**Matching a prescribed density within a set of crystals of space group R-3m**

I want to find, among 12 crystals of space group R-3m, one with a density of 7.8 g/cm³, within 0.2 g/cm³. I compute the candidates one after another with LDA in SIESTA.

The candidates and their known mean atomic masses:

```
candidate  mean atomic mass (u)
NaN3                      16.25
LiRhO2                    35.46
GaIn                      92.27
Sn5Te3Se2                113.43
KYF4                      34.00
LiCoO2                    24.47
CsCd4P3                   84.43
Bi8Te9                   165.90
Zr4NbN5                   52.78
Sr3P2O8                   34.83
Bi2Te2Se                 150.43
MgZnS2                    38.45
```

For crystals of space group R-3m, earlier results show the mean atomic mass and the density mostly rising together: a higher mean atomic mass, a higher density. I choose the candidates with this in mind.

The first candidate is Bi8Te9, which gives 8.3 g/cm³.

With the result above the target, I go to a lower mean atomic mass and calculate Bi2Te2Se (150.43 u). It gives 7.9 g/cm³.

With this crystal the target is met, and I end the search after two runs.